### Screening crystals of space group C222 by mean nearest-neighbour distance

Which of these 14 crystals of space group C222 has a mean nearest-neighbour distance of 2.687 Å, give or take 0.040 Å? We work through them one by one with PET-OMat-S runs in UPET 0.3.1.

Known mean atomic mass values for the candidates:

```
candidate    mean atomic mass (u)
Na4AuPd3Pb4                119.75
Hf3Si2Ge4                   98.02
Hf3SnO8                     65.18
Si8SnC3                     31.62
In6AsP5                     76.56
Ti2NbMoSi8                  42.44
ZnNiSn8                    107.38
TaV2Ge6                     79.85
ZrTiV2O8                    30.75
Si2GeO6                     24.98
Hf2TiVO8                    48.65
Hf2CoNi3Si4                 70.43
HfV3O8                      38.28
HfSi2O6                     36.74
```

Earlier results for crystals of space group C222 show that those with a higher mean atomic mass mostly have a larger mean nearest-neighbour distance, which helps pick the next candidate.

The first run is HfV3O8, giving 1.945 Å. Below target. Next is Hf3Si2Ge4, with a higher mean atomic mass (98.02 u). Result: 2.708 Å. This is the crystal we were looking for, found after two runs.